Which biaxial strain in the (11-20) plane brings the mean nearest-neighbour distance of Ga5Sb2As3 (R3m) to its target value

Our aim was to locate the biaxial strain in the (11-20) plane at which Ga5Sb2As3 (R3m) has a mean nearest-neighbour distance of 2.5455 Å, allowing a deviation of 0.0020 Å, and we did this through a series of PBEsol calculations in VASP. The calculations could only be carried out at 0, +1.2, +2.4 and +3.6 %, so the answer has to be read from these settings.

Our starting point was 0 %, where the calculation gave 2.4981 Å. The value obtained so far was too low, and since stretching a crystal usually moves its atoms apart, the search moved to +2.4 %, which gave 2.5285 Å.

The last two runs, joined by a straight line, point to about +3.7 %. At +3.6 %, the nearest setting we could use, the calculation gave 2.5441 Å. This lies within the tolerance, so the search ended here after three runs.